The search covers 16 crystals of space group Imm2, looking for one with an effective electron mass of 0.143 mₑ, within 0.010 mₑ. Each candidate is calculated separately with r2SCAN in the unnamed code. Each candidate's band gap has been calculated before. The values are as follows.

```
candidate	band gap (eV)
Cd5TeSe3S	0.91
CdHg2S3	0.34
AlGa2N3	2.96
In3AsP2	0.68
ZnCdHgS3	1.05
ZrSiGeSnO8	2.76
ZnCdHgSe3	0.53
YScGaN3	1.34
Al5SbAs4	1.24
Ca3MgSe4	2.60
Ga2In3P5	1.32
Zn4BeTe2Se3	1.75
ZnCdHgTe3	0.65
Si2GeSnO8	3.55
LuYIn2O6	2.66
Cd2HgSeS2	0.67
```

Earlier results for crystals of space group Imm2 show that those with a larger band gap mostly have a larger effective electron mass. This guides the choice of the next candidate.

The first candidate is Ga2In3P5, with an effective electron mass of 0.099 mₑ. Since the result is too low, the search turns to Zn4BeTe2Se3, whose band gap is larger at 1.75 eV. Its result is 0.147 mₑ. This is the crystal the search was looking for, found after two runs.